**Density of states near the Fermi level among crystals that contain vanadium**

Given 16 crystals that contain vanadium, we look for one whose density of states near the Fermi level equals 0.58 states/eV per atom within 0.04 states/eV per atom, calculating candidates one by one with PBEsol in the unnamed plane-wave code.

For each candidate, the volume per atom from earlier calculations is:

| candidate | volume per atom (Å³) |
|---|---|
| TaNbV2C4 (P4/mmm) | 10.0 |
| VMoSi4 (C2/m) | 12.9 |
| VCu3 (P4/mmm) | 11.7 |
| BaVS3 (P6_3/mmc) | 20.9 |
| TaVS5 (Pm) | 20.0 |
| Ta2VCN2 (Pm) | 10.7 |
| V2CrWN2 (P4mm) | 10.2 |
| TaVW2 (P4/mmm) | 15.4 |
| V6SnPb (Pm-3) | 15.0 |
| Hf2TiVN4 (I4/mmm) | 10.4 |
| HfVO4 (Cmmm) | 11.1 |
| Ti2NbVN4 (Cmmm) | 9.4 |
| TiVSi4 (Amm2) | 13.3 |
| V2GeC (R3m) | 11.5 |
| V3W (P4/mmm) | 13.6 |
| VS (WC type) | 12.7 |

Among crystals that contain vanadium, a larger volume per atom mostly goes with a higher density of states near the Fermi level, according to earlier results. The search uses this rule.

A first calculation, for VCu3, yields a density of states near the Fermi level of 0.73 states/eV per atom.

This result is too high. A crystal with a smaller volume per atom is tried next. That is Hf2TiVN4, with a volume per atom of 10.4 Å³. It gives 0.56 states/eV per atom.

This crystal is the one sought, and the search ends.